## Screening crystals of space group R-3m for a target Debye temperature

Among 15 crystals of space group R-3m, we look for a Debye temperature of 458.6 K, to within 20.0 K, running PBEsol in the unnamed code for one candidate after another.

Listed below: the known mean atomic mass of all candidates.

| candidate | mean atomic mass (u) |
|---|---|
| HfNiSi4 | 58 |
| AgAu3O2 | 122 |
| NiO | 37 |
| Sc2PSe | 50 |
| Nb2Mo3 | 95 |
| Si5PbN8 | 33 |
| La2Ag17 | 111 |
| ZrTaSi2 | 82 |
| RePbF6 | 63 |
| WB3 | 54 |
| MgCdO2 | 42 |
| V2Ir3Ru3 | 123 |
| CaPbCl4 | 65 |
| Ca3La3CdPb | 107 |
| FeCoRuGe | 72 |

Among crystals of space group R-3m, earlier results show that a higher mean atomic mass mostly goes with a lower Debye temperature, and the choice follows this.

A first calculation, for RePbF6, returns 163.9 K.

Below target, so the search moves to a lower mean atomic mass: Si5PbN8 at 33 u gives 887.4 K.

Linear estimate: a mean atomic mass near 51 u. The closest remaining candidate is Sc2PSe at 50 u, which yields 471.6 K.

This is the crystal that was looked for. It meets 458.6 K, and the search needed three runs.